Calculations with LDA in the unnamed plane-wave code were used to determine the isotropic strain at which the band gap of CdS (wurtzite) reaches 0.99 eV, within 0.01 eV. No settings other than 0, +0.6, +1.2, +1.8, +2.4 and +3 % were considered in the calculations.

The search is started at 0 %, where 1.03 eV is obtained. A value that was too high was obtained in the first run, which used one of the two extreme settings. The remaining candidates all lay on one side, and +0.6 % was taken next. The result was 0.99 eV. The deviation from the target is within the tolerance. The search was therefore closed.